### Locating a wanted formation energy among crystals that contain tungsten

The task is to find, among 11 crystals that contain tungsten, the one with a formation energy of −0.716 eV/atom within 0.100 eV/atom. Calculations with r2SCAN in VASP treat the candidates one by one.

The table below lists the mean nearest-neighbour distance for each candidate, taken from earlier calculations.

| candidate | structure | mean nearest-neighbour distance (Å) |
|---|---|---|
| Ta2WCN2 | Pm | 2.079 |
| HfTi2W3N6 | P3m1 | 2.174 |
| NbAl6W | P4/mmm | 2.699 |
| Cu3W4 | P6/mmm | 2.494 |
| CoPdPtW | Pmmm | 2.692 |
| VWN | Cm | 2.010 |
| Zr2HfWSi4 | Pm | 2.545 |
| Ta3WO8 | Cmmm | 1.997 |
| WMoS6 | P4mm | 2.209 |
| ZrTi2WSi4 | Pmm2 | 2.561 |
| HfWO4 | P-42_1m | 1.986 |

Among crystals that contain tungsten, a larger mean nearest-neighbour distance mostly goes with a higher formation energy, according to earlier results. The search uses this to choose candidates.

1. The search starts with HfWO4, whose formation energy comes out at −2.807 eV/atom.
2. Since the value lies below the target, the search picks ZrTi2WSi4, whose mean nearest-neighbour distance of 2.561 Å is larger. It gives −0.353 eV/atom.
3. A straight line through the last two results puts the target at a mean nearest-neighbour distance of about 2.476 Å. Among the remaining candidates, Cu3W4 comes nearest (2.494 Å) and gives 0.334 eV/atom.
4. The result for Cu3W4 moves away from the target, against the rule of thumb, so the mean nearest-neighbour distance does not settle the matter alone. Since the value lies above the target, the search picks WMoS6, whose mean nearest-neighbour distance of 2.209 Å is smaller. It gives −0.146 eV/atom.
5. Too high. A candidate with a smaller mean nearest-neighbour distance follows, namely Ta2WCN2 at 2.079 Å, and yields −0.770 eV/atom.

This crystal is the one the search looks for, so the search stops here.